### Tuning the density of W3MoS8 (Pmm2) through the biaxial strain in the (010) plane

We determine, through calculations with CHGNet 0.3.0+D3(BJ) in the chgnet package, the biaxial strain in the (010) plane at which the density of W3MoS8 (Pmm2) equals 7.25 g/cm³ within 0.01 g/cm³. Runs were possible at -3.6, -2.4, -1.2 and 0 % and at no other settings, which limits the question to these points.

Starting at −3.6 %, the calculation returns 7.36 g/cm³.

The value so far was too high. Because stretching a crystal usually lowers its density, the next run used −1.2 %, which gave 7.17 g/cm³.

The straight line through the two latest points crosses the target at about −2.2 %, and the nearest available setting, −2.4 %, yields 7.25 g/cm³.

This meets the target of 7.25 g/cm³ within the tolerance, and the search stops.